In this example, the pressure is sought at which the volume per atom of ZnS (wurtzite) reaches 18.3 Å³, within 0.2 Å³. The question is answered by calculations with PBEsol in the unnamed code. For this question, the settings at which runs can be carried out are -2, 0, 4.5 and 22.5 GPa, and no others.

At 0 GPa, the first run gives 19.2 Å³.

So far the result is too high. It is known that pressure lowers the volume per atom. Accordingly, 4.5 GPa is tried next, and 18.3 Å³ is obtained. The required accuracy has been reached, and the search is finished with two runs.